## Search among crystals that contain titanium for a target Young's modulus

The aim is to find, among 11 crystals that contain titanium, one with a Young's modulus of 198 GPa, within 10 GPa. Candidates are calculated one by one with r2SCAN in the unnamed plane-wave code.

The table lists the formation energy of every candidate, taken from earlier calculations.

```
candidate   structure  formation energy (eV/atom)
Ti2VPt        Heusler                      -0.605
TiNb2MoN4        P3m1                      -1.127
Ti3Al2Mo3         R32                      -0.290
Ti2CO            R-3m                      -1.993
TiNiO3            R-3                      -2.479
HfTi3C4        P4/mmm                      -1.023
TiVSi2           Pmmm                      -0.420
Ti2Pt2SiGe      P-4m2                      -1.022
TiMo3           Pm-3n                       0.007
BaSrTi2O6       Fm-3m                      -3.423
BaSrZrTiO6        I-4                      -3.499
```

The choice follows a trend seen in earlier results for crystals that contain titanium: where the formation energy is higher, the Young's modulus is mostly lower.

Starting with TiNb2MoN4 gives a Young's modulus of 517 GPa. This is too high, so the next candidate has a higher formation energy: Ti3Al2Mo3, with -0.290 eV/atom. It gives 167 GPa. A straight line through the last two results puts the target at a formation energy of about -0.364 eV/atom. Of the remaining candidates, TiVSi2 comes nearest, with -0.420 eV/atom. It gives 171 GPa. To bring the value up, Ti2VPt is taken next, with a lower formation energy of -0.605 eV/atom. It gives 187 GPa. Too low. The next choice is Ti2Pt2SiGe, whose formation energy is lower at -1.022 eV/atom. It yields 191 GPa. The target value 198 GPa is met by this crystal, and the search stops.